For YScO3 (R-3c), the pressure is sought at which the lattice parameter a equals 5.6588 Å to within 0.0020 Å. The runs are done with MACE-MPA-0 in MACE. Runs are available only at 0, 1.5, 3, 4.5 and 6 GPa.

The first run, at 0 GPa, gives 5.6730 Å. So far the value was too high. The next setting, 3 GPa, lies on the side indicated by the fact that pressure usually shortens the lattice parameters. Its result was 5.6469 Å.

A linear estimate points to roughly 1.6 GPa, so the next run is at the nearest setting, 1.5 GPa. It gives 5.6596 Å. This lies within the tolerance of the target, so the search ends.